This page records a search for the biaxial strain in the (110) plane that brings the density of RuSi (CsCl type) to 8.51 g/cm³ (tolerance 0.02 g/cm³), using r2SCAN in VASP. The only settings available for runs are -1.5, 0, +1.5 and +3 %.

Starting at +3 %, I get 8.37 g/cm³.

The result so far is too low. Since stretching a crystal usually lowers its density, I moved to +1.5 %, which gives 8.51 g/cm³. That is within the tolerance, so the search ends here.